### Which of the single layers has the wanted electron affinity

Among 13 single layers, we look for an electron affinity of 5.891 eV with a tolerance of 0.100 eV. The electron affinity of each candidate is calculated with PBE+D3(BJ) in VASP 6.6.1, one at a time. The following table gives the band gap of the candidates, taken from earlier calculations.

\begin{tabular}{lr}
\hline
candidate & band gap (eV) \\
\hline
Mg4H2O5 & 2.63 \\
InBr3 & 2.93 \\
VS2 & 0.00 \\
ZrSnS4 & 0.29 \\
GaIn5Te3Se3 & 1.50 \\
GaSe & 2.04 \\
P2S3 & 2.22 \\
WMo2Se6 & 1.56 \\
TeO2 & 2.56 \\
LuYCl6 & 5.12 \\
InTeI & 1.29 \\
Hf4TiS10 & 0.64 \\
NaSbTeSe & 0.44 \\
\hline
\end{tabular}

To decide which candidate to try, we use what is known about single layers. Earlier results show that those with a larger band gap mostly have a smaller electron affinity.

1. The first candidate is GaSe. Its electron affinity comes out as 3.798 eV.
2. The value is short of the target, so a crystal with a smaller band gap comes next. For VS2, with 0.00 eV, the result is 5.891 eV.

This crystal meets the target of 5.891 eV within the tolerance. The search ends here, after two runs.